Which of 11 crystals that contain calcium has a reflectance at 589 nm of 21.0 %, within 0.9 %? We calculate the reflectance at 589 nm with r2SCAN in VASP, one candidate after another. The following table shows the band gap of each candidate, taken from earlier calculations.

```
candidate,band gap (eV)
CaWO4 (I4_1/a),4.49
CaHF (P-43m),4.16
CaTiO3 (cubic perovskite),2.33
CaWS4 (I4_1/a),1.16
CaAu2SiS4 (I222),1.53
CaAg2S2 (P-3m1),1.26
CaHF (half-Heusler),5.15
CaTa2Bi2O9 (I4/mmm),2.62
Ca6SiSnO2 (P4/mmm),0.15
Ca12Si3SnO4 (Im-3m),0.17
Ca2GeO4 (I4/mmm),3.92
```

The choice follows a trend from earlier results for crystals that contain calcium: where the band gap is larger, the reflectance at 589 nm is mostly lower.

The search starts at CaTa2Bi2O9, whose reflectance at 589 nm is 17.6 %.

The value falls short of the target, so we move to CaTiO3, whose band gap of 2.33 eV is smaller. It gives 18.5 %.

This is too low, so we turn to a crystal with a smaller band gap: CaAu2SiS4, with 1.53 eV, which gives 21.3 %.

With this value within the tolerance, the search has found its crystal after three runs.